Which thickness of a film with (11-20) faces gives Li2HCl (R-3m) a band gap of 3.61 eV, within 0.02 eV, is determined here by calculations with PBEsol in VASP 6.6.1. Runs could be performed at 5, 8.3, 11.6 and 15 Å and at no other settings.

Starting at 5 Å, the value obtained is 3.27 eV. With the first run placed at the extreme end of the range and its result too low, the search could only move in one direction. 8.3 Å was therefore tried next, giving 3.45 eV. Continuing in the same direction to 11.6 Å gives 3.60 eV, since the last step did not go far enough. That result is within the tolerance, and no further runs were needed.